Selection of a crystal by minimum direct gap from crystals that contain silicon

The aim is to find which of 9 crystals that contain silicon has a minimum direct gap of 3.15 eV, within 0.10 eV. The minimum direct gap is calculated with optPBE-vdW in VASP, one candidate at a time.

From earlier calculations, the candidates have the following formation energies.

```
candidate	structure	formation energy (eV/atom)
SiGe3	P-4m2	0.0189
ZnCuAgSiSe4	I-4	-0.3566
SiPbO3	cubic perovskite	-1.9515
SiBPN4	R3	-0.8658
MgCuAgSiSe4	I-4	-0.5179
SrSiO3	cubic perovskite	-2.9315
BaSiO3	cubic perovskite	-2.7067
SiSbTe3	R-3	-0.1157
Zn2SiSnAs4	I-4	-0.1757
```

In crystals that contain silicon, earlier results link a higher formation energy mostly to a smaller minimum direct gap. This trend guides which candidate comes next.

The first candidate is ZnCuAgSiSe4, with a minimum direct gap of 0.15 eV. The result is too low. Next is BaSiO3, whose formation energy is lower (-2.7067 eV/atom), giving 1.31 eV. To raise the result, SrSiO3 is chosen for its lower formation energy of -2.9315 eV/atom. It gives 3.21 eV. The search ends with SrSiO3, whose value of 3.21 eV meets the target, after three runs.